**The biaxial strain in the (100) plane at which TiSi2O6 (C2) reaches a chosen electronic permittivity**

I looked for the biaxial strain in the (100) plane at which TiSi2O6 (C2) has an electronic permittivity of 2.748, allowing 0.004 either way, using r2SCAN in the unnamed plane-wave code. Runs are possible only at the following settings: -1, 0, +1 and +2 %.

The starting point was 0 %, where the result was 2.770. This value is too high. As one run does not show which way to go, I tried +1 % next, which gave 2.745. With this result the target is met within the tolerance, after two runs.